The question considered here is the biaxial strain in the (010) plane at which CoPbH3 (Cmcm) attains a volume per atom of 11.55 Å³, with a tolerance of 0.03 Å³. Calculations with rVV10, carried out in the unnamed code, are used to answer it. Calculations are available only at -1.2, 0, +1.2 and +2.4 %.

A first calculation at +2.4 % yields 12.16 Å³. Stretching a crystal usually gives it more volume, as is known. As the value so far is too high, the search continues with 0 %, which produces 11.73 Å³. The last two results, joined by a straight line, point to about −1.0 %. The nearest available setting is used, at −1.2 %, and gives 11.55 Å³. With this result inside the tolerance, the search is complete after three runs.